**Screening crystals of four elements by longitudinal speed of sound**

Among 10 crystals of four elements, one with a longitudinal speed of sound of 5.269 km/s, within 0.200 km/s, is wanted. The calculations are done with PET-MAD-S 1.6 in UPET, candidate by candidate. For every candidate, the mean atomic mass is already known. It is given in the following table.

| candidate | structure | mean atomic mass (u) |
|---|---|---|
| Zr2HfTiN4 | C2/m | 58 |
| CdHg2SnSe4 | Pmmm | 119 |
| MgZn4SeS4 | R3m | 49 |
| TiVCN | P4/mmm | 31 |
| Ga2InAsN2 | Cm | 60 |
| In10Sb3As6P | P1 | 100 |
| Cs2CdAu4S4 | Ibam | 118 |
| Zn3Hg2SeS4 | Imm2 | 80 |
| Ba2HI2F | P2_1/m | 91 |
| HfTiAsC | P3m1 | 78 |

In earlier results for crystals of four elements, the mean atomic mass and the longitudinal speed of sound mostly move in opposite directions, so a higher mean atomic mass points to a lower longitudinal speed of sound. This guides the choice. We begin with Zr2HfTiN4. Its longitudinal speed of sound comes out as 6.831 km/s. Too high. The next choice is Zn3Hg2SeS4, with a higher mean atomic mass of 80 u, and it yields 3.966 km/s. Drawing a straight line through the previous two points, the target should be near a mean atomic mass of 70 u. The nearest remaining candidate is HfTiAsC, at 78 u, which gives 5.363 km/s. Since this is close enough to 5.269 km/s, we have found the crystal and stop here after three runs.